The aim is to find the share of As replaced by Sb that brings the lattice parameter a of MgGeAs2 (I-42d) to 6.256 Å within 0.030 Å, using r2SCAN calculations performed in VASP. The available runs are restricted to the settings 0, 25, 50, 75 and 100 %.

The initial run is made at 25 % and gives 6.075 Å. As the value is too low and its dependence on the setting is not yet known, the next run is placed at 50 %. It gives 6.183 Å.

A straight line through the last two runs reaches the target at about 67 %. The nearest available setting is 75 %, which gives 6.310 Å. No available setting reproduces the target of 6.256 Å within the tolerance. It lies between the results for the neighbouring settings 50 % and 75 %, of which 75 % is closer, with 6.310 Å. Linear interpolation between the two gives about 64 %.